Using MACE 0.3.16 with MACE-MPA-0, we look for the biaxial strain in the (0001) plane at which the mean nearest-neighbour distance of KCrSe2 (R-3m) comes to 2.7732 Å, to within 0.0009 Å. At settings other than 0, +0.5, +1 and +1.5 %, no runs can be done.

The search begins at +1 %, with a result of 2.7675 Å. It is known that stretching a crystal usually moves its atoms apart. With the current value too low, that points to +1.5 %, and the run there gives 2.7734 Å. This falls within the tolerance, so the search for 2.7732 Å ends with two runs.